Using HSE06@PBE in GPAW, we calculate the minimum direct gap of 13 crystals of space group Cm one by one until one reaches 1.525 eV, within 0.060 eV. The crystal structures were relaxed beforehand with r2SCAN+D3(BJ), a different method from the one used for the values here.

The table below lists each candidate with its mean atomic mass, which is known in advance.

| candidate | mean atomic mass (u) |
|---|---|
| In6Se5S | 92.99 |
| Ga4Se3S | 68.48 |
| Bi3SbTe5S | 141.88 |
| W4Te3Se5 | 126.08 |
| Ga6Se5S | 70.44 |
| Mo4TeSe7 | 88.68 |
| Sb6Te4Se4S | 105.93 |
| Mo4Se7S | 80.72 |
| Bi3SbTeSe3S2 | 117.73 |
| Ga4In2Se3S3 | 70.14 |
| BiSbTe3 | 142.71 |
| WMo3Se2S6 | 68.50 |
| Al6Se5S | 49.07 |

Earlier data on crystals of space group Cm show a tendency that helps here. Those with a higher mean atomic mass mostly have a smaller minimum direct gap, and the next candidate is chosen accordingly. The first candidate is Mo4Se7S, with a minimum direct gap of 1.756 eV. Since the result lies above the target, we turn to a crystal with a higher mean atomic mass. This is In6Se5S, at 92.99 u, and it gives 1.091 eV. Joining the last two results by a straight line, the target falls at a mean atomic mass of roughly 84.98 u. Among those left, Mo4TeSe7 with 88.68 u is nearest, and its result is 1.532 eV. This is close enough to 1.525 eV, so this crystal is the answer to the search.